The task is to find a crystal among 12 silicon-doped crystals whose maximum gap near the Fermi level is 0.643 eV. A deviation of 0.070 eV is allowed. We calculate one candidate after another with PBE in GPAW. The table below lists the distance to the site's neighbours of each candidate from earlier calculations.

| candidate | crystal structure | defect | mean distance to neighbours (Å) |
|---|---|---|---|
| Al3Ga4As7 | Cm | Si-doped, cell of 28 atoms | 2.45 |
| AlGaSbAs | R3m | Si-doped, +0.8% biaxial strain in the (0001) plane, cell of 28 atoms | 2.48 |
| AlIn2AsP2 | P3m1 | Si-doped, cell of 24 atoms | 2.50 |
| Al4C3 | R-3m | Si-doped, cell of 28 atoms | 1.83 |
| AlCl3 | – | Si-doped, sheet, cell of 32 atoms | 2.40 |
| AlGa5As6 | R3 | Si-doped, cell of 24 atoms | 2.44 |
| B4PN3 | Cm | Si-doped, cell of 32 atoms | 1.91 |
| Li4Zn4As3P | P-43m | Si-doped, cell of 24 atoms | 2.52 |
| AlGa2As3 | C222 | Si-doped, cell of 24 atoms | 2.45 |
| B6As | R-3m | Si-doped, cell of 28 atoms | 2.05 |
| Al5GaAs6 | Cm | Si-doped, cell of 36 atoms | 2.44 |
| GaAs | zinc blende | Si-doped, cell of 32 atoms | 2.44 |

Earlier data on silicon-doped crystals help here. In these, the maximum gap near the Fermi level is mostly smaller where the distance to the site's neighbours is larger. This tells us which candidate to try.

1. Si-doped Al4C3 is calculated first. Its maximum gap near the Fermi level is 0.852 eV.
2. The last result is too high. We therefore try Si-doped B4PN3, whose distance to the site's neighbours of 1.91 Å is larger. This gives 0.691 eV.

This is the crystal we were looking for. The search stops here.